**Search over share of Al replaced by Pb for a set lattice parameter c in Al2GaAsP2 (I-4m2)**

This brief seeks the share of Al replaced by Pb that brings the lattice parameter c of Al2GaAsP2 (I-4m2) to 16.698 Å within 0.010 Å, using r2SCAN+rVV10 in the unnamed code. Calculations are restricted to 0, 5.56, 10 and 25 %, with no values in between.

A first run at 0 % yields 16.565 Å. Because the opening run sat at an extreme of the range and fell short, the search can move in one direction only. 5.56 % is next and yields 16.669 Å. The last step went the right way but not far enough, so the next run is at 10 %. It gives 16.719 Å. The target of 16.698 Å sits between the results for 5.56 % and 10 %, two neighbouring settings, and neither is close enough. 10 % gives the nearer value, 16.719 Å. A linear fit between the two suggests about 8.1 %.